**A search through crystals of space group P4/mmm that contain ruthenium for a specific maximum zone-centre phonon frequency without LO shift**

We have 14 crystals of space group P4/mmm that contain ruthenium and want the one whose maximum zone-centre phonon frequency without LO shift is 232.2 cm⁻¹, give or take 8.0 cm⁻¹. Each candidate is calculated separately with PBEsol in GPAW.

Previous calculations have already provided the mean nearest-neighbour distance of all candidates, as shown here:

```
candidate   mean nearest-neighbour distance (Å)
NiCu2Ru                                   2.511
Al4CuRu                                   2.521
Ru2SiGe                                   2.548
Ti2AlRu                                   2.661
IrRu                                      2.681
Al2RhRu                                   2.580
NiRu2Si2Ge                                2.500
ZnRu2Si                                   2.519
NbCoRu2                                   2.666
Cu2RuMo                                   2.556
NiRu                                      2.564
TaCo2Ru                                   2.607
Al2PtRu                                   2.606
AgRu3                                     2.642
```

What helps in picking candidates is that, for crystals of space group P4/mmm that contain ruthenium, earlier results mostly pair a larger mean nearest-neighbour distance with a lower maximum zone-centre phonon frequency without LO shift.

I started with Ru2SiGe, which gives 404.6 cm⁻¹.

Too high. A larger mean nearest-neighbour distance should help, so IrRu is next, with a mean nearest-neighbour distance of 2.681 Å, and it gives 179.8 cm⁻¹.

The linear estimate through the last two runs is a mean nearest-neighbour distance near 2.650 Å. The best match left is AgRu3, with 2.642 Å, giving 207.3 cm⁻¹.

A straight line through the last two results puts the target at a mean nearest-neighbour distance of about 2.607 Å. Of the remaining candidates, TaCo2Ru comes nearest (2.607 Å), and it gives 239.9 cm⁻¹.

So this crystal is the one, found after four runs.